For Pb5Te2Se3 (R-3m), we seek the biaxial strain in the (0001) plane that brings the band gap to 0.78 eV, allowing a deviation of 0.02 eV. The values come from VASP calculations with r2SCAN. Calculations are available at -2.4, -1.6, -0.8 and 0 % and at no other settings.

We begin at -2.4 %, where the calculation yields 0.40 eV. Since the first run sat at a limit of the range and undershot, the remaining candidates all lie on one side. Of these, -0.8 % comes next, with a result of 0.69 eV. Fitting a straight line to the last two runs gives an estimate of about -0.30 % for the target. With 0 % as the nearest available setting, the result is 0.78 eV. With this result inside the tolerance, the search stops here, having taken three runs.